This section determines the biaxial strain in the (001) plane that brings the density of Co2Ni2Si3Ge (Pm) to 6.557 g/cm³ within 0.009 g/cm³. The calculations use SevenNet-0 in SevenNet. The setting must come from the list -3, -1.5, 0, +1.5 and +3 %, as these are the only values at which a run is possible.

At 0 %, the starting point, the calculation yields 6.626 g/cm³. The value so far is too high. Since stretching a crystal usually lowers its density, the next run moves to +1.5 %, which gives 6.574 g/cm³.

The last change points the right way without reaching the target, so we push on to +3 %. There we find 6.528 g/cm³. The target 6.557 g/cm³ falls between the results for +1.5 % and +3 %, which neighbour each other among the settings. Since neither result lies within the tolerance, the search ends with +1.5 % as the closest setting, at 6.574 g/cm³. A straight line between the two results reaches the target near +2.1 %.